The question is which biaxial strain in its plane gives SnPbI6 (single layer) a band gap of 1.146 eV, with a tolerance of 0.010 eV. PBEsol calculations in VASP settle it. The choice is limited to 0, +1.2, +2.4 and +4.8 %, since calculations are possible at these settings and at no others.

First, 0 %: the run gives 0.883 eV. Since the first run already used an end setting and fell short, the remaining candidates all lie on one side of it. Of these, +1.2 % was tried next and gave 0.957 eV.

The last two runs, joined by a straight line, point to about +4.3 %. At +4.8 %, the nearest available setting, the result is 1.142 eV. At +4.8 %, the value of 1.142 eV meets the target of 1.146 eV, after three runs in all.